**Search among crystals that contain tantalum for a target formation energy**

Calculations with PBEsol in VASP were made, one candidate at a time, to find which of 9 crystals that contain tantalum had a formation energy of -0.3828 eV/atom within 0.0400 eV/atom.

For all candidates the mean atomic mass was known in advance:

```
candidate	mean atomic mass (u)
TaNbW2C2N2 (Pmm2)	86.7
Sc2TaNbFe2Ru2 (Pma2)	84.7
TaSi2Ge2C (Imm2)	65.7
TaFeSb (half-Heusler)	119.5
Ba3Ta2ZnO9 (P-3m1)	65.6
Ta2VN3 (Immm)	75.8
TaNb5N6 (Pmm2)	60.8
Hf3TaWC5 (Imm2)	96.0
TaAs (WC type)	127.9
```

For crystals that contain tantalum, a higher mean atomic mass had mostly gone with a higher formation energy in earlier results, and this was used to decide which candidate to try. For TaNb5N6, the first candidate, the formation energy came out as -1.3760 eV/atom. Too low, so the search moved to a higher mean atomic mass, choosing TaNbW2C2N2 at 86.7 u. It gave -0.7677 eV/atom. By a straight line through the last two points, the target lay at a mean atomic mass of about 103.1 u. Among the remaining candidates Hf3TaWC5 was nearest (96.0 u) and gave -0.7542 eV/atom. Being too low, the result pointed to a higher mean atomic mass. TaFeSb (119.5 u) was calculated next and gave -0.3596 eV/atom. This crystal met the target within the tolerance, so the search ended here.